# Searching crystals of space group Cmcm that contain oxygen for a target shear modulus

Among 12 crystals of space group Cmcm that contain oxygen, we want the one whose shear modulus lies within 2.00 GPa of 33.43 GPa. We calculate the shear modulus for one candidate at a time with SevenNet-0, using SevenNet 0.13.0. The table below lists the volume per atom of each candidate, taken from earlier calculations.

```json
[
  {"candidate": "NbCrO4", "volume per atom (Å³)": 13.34},
  {"candidate": "Y3NbO7", "volume per atom (Å³)": 13.48},
  {"candidate": "Al2SnO5", "volume per atom (Å³)": 11.33},
  {"candidate": "Ca4BiSbO", "volume per atom (Å³)": 26.57},
  {"candidate": "LiTaO3", "volume per atom (Å³)": 14.60},
  {"candidate": "MgGe2O5", "volume per atom (Å³)": 11.03},
  {"candidate": "Sc2SnO5", "volume per atom (Å³)": 13.78},
  {"candidate": "CaRuO3", "volume per atom (Å³)": 11.51},
  {"candidate": "MgMoO4", "volume per atom (Å³)": 13.86},
  {"candidate": "NbPO4", "volume per atom (Å³)": 11.57},
  {"candidate": "AsPO4", "volume per atom (Å³)": 12.68},
  {"candidate": "TiVO4", "volume per atom (Å³)": 12.52}
]
```

Among crystals of space group Cmcm that contain oxygen, a larger volume per atom has mostly gone with a lower shear modulus in earlier results, and this guides which candidate to try next.

The calculation for AsPO4, our first candidate, returns 38.15 GPa.

That is above the target, so the next candidate should have a larger volume per atom: Sc2SnO5, whose volume per atom is 13.78 Å³. It gives 55.94 GPa.

Sc2SnO5 went the wrong way, contrary to the rule of thumb. Clearly the volume per atom does not decide everything here, and we carry on. To bring the value down toward the target, we try a larger volume per atom. LiTaO3, at 14.60 Å³, gives 20.30 GPa.

To bring the value up toward the target, we try a smaller volume per atom. MgMoO4, at 13.86 Å³, gives 33.06 GPa.

This crystal meets the target of 33.43 GPa within the tolerance, so it is the one we were looking for, found after four runs.